A crystal with a prescribed maximum zone-centre phonon frequency without LO shift from among crystals of space group P-4m2

Among 8 crystals of space group P-4m2, I looked for one with a maximum zone-centre phonon frequency without LO shift of 315.5 cm⁻¹ within 8.0 cm⁻¹, calculating the maximum zone-centre phonon frequency without LO shift with r2SCAN in GPAW for one candidate at a time. Earlier calculations provide the bulk modulus for each of the candidates. These values are collected in the table below.

| candidate | bulk modulus (GPa) |
|---|---|
| Zn3HgSe4 | 61 |
| CdZnS2 | 69 |
| Ga2AsP | 82 |
| Ge3C | 106 |
| Si2GeSn | 72 |
| GaInAs2 | 65 |
| Al4As3P | 80 |
| CsKMgSe2 | 26 |

I chose candidates using a trend seen in earlier results for crystals of space group P-4m2: those with a higher bulk modulus mostly also have a higher maximum zone-centre phonon frequency without LO shift.

I started the search with Al4As3P, whose maximum zone-centre phonon frequency without LO shift came out as 437.5 cm⁻¹.

Since the result is above the target, the next candidate was Zn3HgSe4, with a lower bulk modulus of 61 GPa. This gave 228.2 cm⁻¹.

A linear estimate from the last two results places the target near a bulk modulus of 69 GPa. The nearest remaining candidate is CdZnS2, with 69 GPa, which gave 310.1 cm⁻¹.

With this result inside the tolerance, I identified this crystal as the one sought.